We want to find the biaxial strain in the (010) plane at which MgZn2O3 (Cm) has a volume per atom of 12.59 Å³, to within 0.02 Å³, using PBE in VASP 6.6.1. Runs are only possible at the following settings: -1, 0, +1 and +2 %.

At -1 %, the first calculation yields 12.20 Å³. Our current value is too low. Physics points the way here: stretching a crystal usually gives it more volume. Following that, we moved to +1 % and obtained 12.45 Å³. From a straight line through the previous two points, the target should lie at roughly +2.1 %. Running at the nearest setting, +2 %, gives 12.58 Å³. This meets the tolerance, and the search is finished.